HfS3 (P2_1/m): strain along [010] under uniaxial stress required for a given band gap

Calculations with GLLB-SC in GPAW were used to find at which strain along [010] under uniaxial stress the band gap of HfS3 (P2_1/m) came to 1.961 eV, within 0.008 eV. Before these calculations, all structures had been relaxed using HSE06+D3. Only the settings -0.5, 0, +0.5 and +1 % were open to calculation.

At 0 %, the starting point, the result was 2.026 eV. The result exceeded the target, but one run alone did not indicate the direction. A second run at +1 % gave 2.110 eV. From the last two runs, a linear estimate placed the target at roughly −0.77 %. The nearest setting available was −0.5 %, which gave 1.957 eV. This was within the tolerance, and the search ended.

Each of the runs described above appears in the table below, in the order in which it was made.

<table>
<tr><th>strain (%)</th><th>band gap (eV)</th></tr>
<tr><td>0</td><td>2.026</td></tr>
<tr><td>1</td><td>2.110</td></tr>
<tr><td>−0.5</td><td>1.957</td></tr>
</table>